## Screening crystals of space group R3m that contain selenium for a target density

The aim is to find which of 8 crystals of space group R3m that contain selenium has a density of 4.62 g/cm³, to within 0.10 g/cm³. The density is calculated for one candidate at a time with PBE in the unnamed plane-wave code.

The mean atomic mass of each candidate is already known and is listed below.

```
candidate    mean atomic mass (u)
ZnHgSeS                        94
TaAu3Se3S                     130
VAu3Se3S                      114
MnZnSe2                        70
Sc2SeC                         45
Zn2SeS                         60
NbAu3Se3S                     119
Cd2Hg2Te3Se                   136
```

For crystals of space group R3m that contain selenium, previous results suggest that the density is mostly higher when the mean atomic mass is higher, and the candidates are chosen with this in mind. The search starts with NbAu3Se3S, which gives 7.03 g/cm³. Too high, so MnZnSe2 is chosen next for its lower mean atomic mass of 70 u. Its result is 4.68 g/cm³. That matches the target of 4.62 g/cm³, and the search stops after two runs.